The question here was which of the 12 crystals of three elements reaches a density of 7.51 g/cm³ to within 0.20 g/cm³. I used r2SCAN in VASP and calculated the candidates one after the other.

Before calculating anything, I listed the known mean atomic mass of every candidate.

| candidate | structure | mean atomic mass (u) |
|---|---|---|
| WSe3O12 | R-3 | 38.3 |
| YAl3Sb4 | Pmm2 | 82.1 |
| Mg2ZnO3 | P3m1 | 27.0 |
| Ag5AuSn6 | P-3m1 | 120.7 |
| LaCu2Ge2 | I4/mmm | 82.3 |
| Cu6AuSn | P4/mmm | 87.1 |
| Zr3SnO8 | I-42m | 43.4 |
| BaHfN2 | P4/nmm | 86.0 |
| MgHgO2 | Pmmn | 64.2 |
| WTeO6 | P6/mmm | 50.9 |
| NiPdB | P4/mbm | 58.6 |
| MgNiBi | half-Heusler | 97.3 |

My choice was guided by a trend in earlier results for crystals of three elements: those with a higher mean atomic mass mostly also have a higher density.

I started with Mg2ZnO3, which gave 3.80 g/cm³.

Since the result was below the target, I moved to a higher mean atomic mass and tried YAl3Sb4 (82.1 u), which gave 4.46 g/cm³.

This was too low, so I chose a crystal with a higher mean atomic mass next: Ag5AuSn6, whose mean atomic mass is 120.7 u. It gave 8.68 g/cm³.

Because the result was too high, I looked for a lower mean atomic mass and chose MgNiBi at 97.3 u. I got 8.12 g/cm³.

To bring the result down, I went to Cu6AuSn, which has a lower mean atomic mass (87.1 u). Its result was 10.68 g/cm³.

The result of Cu6AuSn went against the trend I had assumed, which means the mean atomic mass does not explain everything. I continued with the remaining candidates. Because the result was too high, I looked for a lower mean atomic mass and chose LaCu2Ge2 at 82.3 u. I got 7.56 g/cm³.

This crystal is the one I was looking for, so the search ended there.